At which biaxial strain in the (0001) plane does the mean nearest-neighbour distance of Fe2SiGe (P-6m2) come to 2.4002 Å, to within 0.0006 Å? Calculations with MACE-MPA-0 in MACE 0.3.16 are used to answer this. Calculations are available only at the following settings: 0, +1, +2 and +3 %.

The search begins at 0 %, where the result is 2.3949 Å.

So far the result is too low. It is known that stretching a crystal usually moves its atoms apart. The search therefore moves to +2 %, which yields 2.4013 Å.

The results at 0 % and +2 % bracket the target. A run at +1 %, which lies between them, yields 2.3985 Å.

The search ends without a setting that satisfies the tolerance. The results for +1 % and +2 %, which are adjacent among the available settings, bracket the target of 2.4002 Å, yet both fall outside the tolerance. The nearest result is 2.4013 Å, at +2 %. A straight line between the two points meets the target at approximately +1.6 %.